## Screening crystals that contain copper by density

Among 9 crystals that contain copper, the search looks for a density of 7.96 g/cm³, within 0.40 g/cm³. Each candidate receives its own calculation with PBEsol in VASP.

Each candidate comes with a known mean atomic mass, given below.

```
candidate           mean atomic mass (u)
LuCuNCl (P3m1)                      72.0
Al8Cu3Ir (C2)                       49.9
Cu2IBr (P-4m2)                      83.5
HfTiCu3 (P4mm)                      83.4
NiCuSn (P3m1)                       80.3
CuAg2Se2C3SN3 (Cm)                  45.6
NaCaYCu2S4 (P-42m)                  45.3
TiCuPtW (P4mm)                     122.6
Cu2AgPt (C2/m)                     107.5
```

Among crystals that contain copper, a higher mean atomic mass mostly goes with a higher density, according to earlier results. The search uses this to choose candidates.

A calculation for Al8Cu3Ir, the first candidate, gives a density of 5.61 g/cm³.

The value is too low, so LuCuNCl, with a higher mean atomic mass of 72.0 u, comes next and gives 7.21 g/cm³.

A linear estimate from the last two results places the target near a mean atomic mass of 82.4 u. The closest candidate left is HfTiCu3, at 83.4 u, which yields 9.68 g/cm³.

A straight line through the last two results reaches the target at a mean atomic mass near 75.5 u. Nearest among those left is NiCuSn (80.3 u), with a result of 8.21 g/cm³.

The crystal therefore fits the target, which ends the search.